The question was at which strain along [100] under uniaxial stress the transverse strain of Zr2HfCo6Si6 (C2/m) reaches -0.31 %, within 0.04 %. We answered it with PET-OMat-S calculations in UPET. Runs were only possible at -1.5, -0.75, +0.75 and +1.5 %.

We started at -1.5 %, which gave 0.41 %.

Because a crystal that is stretched in one direction usually shrinks across it and the last result was too high, the next setting followed directly: -0.75 %. Its run gave 0.20 %.

From a linear estimate through the last two runs, the target lay at about +1.07 %. We ran the nearest available setting, +0.75 %, and got -0.20 %.

The last two runs, joined by a straight line, pointed to about +1.16 %. The next run was at +1.5 %, the nearest available setting, and gave -0.40 %.

Results for +0.75 % and +1.5 %, two neighbouring settings, enclosed the target of -0.31 %. Both lay outside the tolerance, so the search stopped without a match. Of the two, +1.5 % was closer with -0.40 %, and a linear estimate put the target at about +1.16 %.